For ZrHfO4 (Pc), the task is to find the biaxial strain in the (001) plane at which the density comes to 8.08 g/cm³, give or take 0.01 g/cm³. The runs were done with PBE in SIESTA 5.4.2. Keep in mind that we can only run the calculations at -1.5, -1, -0.5 and 0 %, so the answer has to be one of those settings.

Starting at 0 %, the value is 8.02 g/cm³. The current result is too low, and stretching a crystal usually lowers its density. Putting those two together, the next setting to try was -0.5 %. It gave 8.08 g/cm³. That is close enough to 8.08 g/cm³, so no further runs were needed.